This search covers 12 crystals of four elements. The aim is a minimum direct gap of 3.58 eV, within 0.10 eV, calculated with LAK in VASP, one crystal after another. The structures come from an earlier relaxation with r2SCAN, a different method from the one used here. We already have the mean atomic mass of each candidate, listed here:

| candidate | mean atomic mass (u) |
|---|---|
| Si2GeSnO8 (Pm) | 31 |
| Si3Ge2PbC2 (Pm) | 58 |
| K4AgAuBi2 (C2/m) | 110 |
| ZrSn2Pb3O9 (Cmmm) | 73 |
| Al3Ga2AsP4 (R3m) | 42 |
| In4GeSb2Te (I-42m) | 113 |
| ZrSn2Pb3O9 (Cm) | 73 |
| Y4HfTi3O14 (R-3m) | 41 |
| GeSnTeSe (R3m) | 99 |
| ZnGaInTe4 (I-4) | 109 |
| Mg6CdTe4Se3 (R3m) | 72 |
| ScAl2InSe6 (Cm) | 69 |

Within crystals of four elements, earlier results show that a higher mean atomic mass mostly means a smaller minimum direct gap. The search relies on this rule for these crystals only.

First candidate: ZnGaInTe4. Its minimum direct gap comes out at 1.61 eV. The result lies below the target. Next is ScAl2InSe6, whose mean atomic mass is lower (69 u), and it yields 1.77 eV. That is too low, so we move to a crystal with a lower mean atomic mass: Si2GeSnO8, at 31 u. It gives 3.54 eV. This crystal fits 3.58 eV, so the search closes after three runs.